### The density of InP (zinc blende) and the pressure needed to reach a given value

Using WC in GPAW, we search for the pressure at which the density of InP (zinc blende) equals 5.17 g/cm³ to within 0.02 g/cm³. In answering this, we are restricted to the settings at which a run can be made, namely 0, 2, 4 and 6 GPa.

Our first run is made at 0 GPa and returns 4.79 g/cm³. To correct a value that is too low, we use the fact that pressure raises the density. It points to 4 GPa as the next setting, for which we find 5.04 g/cm³. A straight line through the last two runs reaches the target at about 6.1 GPa. The nearest available setting is 6 GPa, which gives 5.16 g/cm³. This meets the target of 5.17 g/cm³ within the tolerance, which brings the search to an end.